**Finding the share of N replaced by S for a set distance to the site's neighbours in SiGeN2O (P2_1)**

This entry finds the share of N replaced by S at which the distance to the site's neighbours of SiGeN2O (P2_1) reaches 2.276 Å, within 0.004 Å. Calculations with CHGNet 0.3.0 in the chgnet package supply each value. Runs are possible at 0, 8.33, 12.5 and 25 % only.

The first run, at 0 %, gives 1.776 Å.

The opening run takes the outermost setting and falls short of the target. No setting lies further out, so the next candidate is 8.33 %. It gives 2.254 Å.

The value moved toward the target without reaching it. A run further on, at 12.5 %, gives 2.263 Å.

The direction is right, the step too small. The next run, at 25 %, gives 2.273 Å.

The value falls within the tolerance of the target, which ends the search.